The task is to find the biaxial strain in the (001) plane at which the volume per atom of CoSi2 (fluorite) reaches 12.85 Å³, within 0.01 Å³. We answer this with revPBE calculations in VASP 6.6.1. Calculations are available only at the following settings: -1, -0.5, 0, +0.5 and +1 %.

Our first setting is 0 %. The result is 12.95 Å³.

The current value is too high. Since stretching a crystal usually gives it more volume, the next setting has to lie on the side that corrects this, which is −1 %. It gives 12.86 Å³.

Since this is close enough to 12.85 Å³, within the tolerance, no further runs are needed. The search took two runs in total.